# Adjusting the strain along [100] under uniaxial stress to set the uniaxial stress of NiPd3Si2Ge2 (Pm)

Calculations with MACE-MPA-0 in MACE were made to find at which strain along [100] under uniaxial stress the uniaxial stress of NiPd3Si2Ge2 (Pm) would come to 1.299 GPa, with a tolerance of 0.200 GPa. No settings other than -1.5, -0.75, +0.75 and +1.5 % could be used for the runs.

Starting at -1.5 %, the calculation gave -2.041 GPa. The current result was too low. As more stretching needs more tensile stress, the setting was moved to -0.75 %, where the value came out at -1.008 GPa. A straight line through the two most recent runs met the target at roughly +0.92 %. Since +0.75 % was the nearest available setting, it was taken next. It gave 0.951 GPa. The change had been in the right direction but too small. A run further on, at +1.5 %, gave 1.866 GPa. Neither of the neighbouring settings +0.75 % and +1.5 % gave a result within the tolerance, although the target of 1.299 GPa lay between them. Of the two, +0.75 % was closer, with 0.951 GPa. By a straight line between the results, the target corresponded to about +1.04 %.